This search looks for the share of Ru replaced by Ir that gives Ru3WO8 (P2/m) a volume per atom of 11.05 Å³, within 0.01 Å³. All runs use PBE in SIESTA. Calculations can be done for 0, 33.3, 66.7 and 100 % and for no other settings.

Starting point: 33.3 %. Result: 11.02 Å³. This is too low. One run does not show which way to go, so a second run is made at 0 %. It gives 10.98 Å³.

Drawing a straight line through the two latest runs points to about 58 %. So the next run is at 66.7 %, which gives 11.05 Å³. The target was 11.05 Å³. This result is within the tolerance. No further runs are needed.

Below is the full list of runs, kept in the order they were made.

```
share replaced (%),volume per atom (Å³)
33.3,11.02
0,10.98
66.7,11.05
```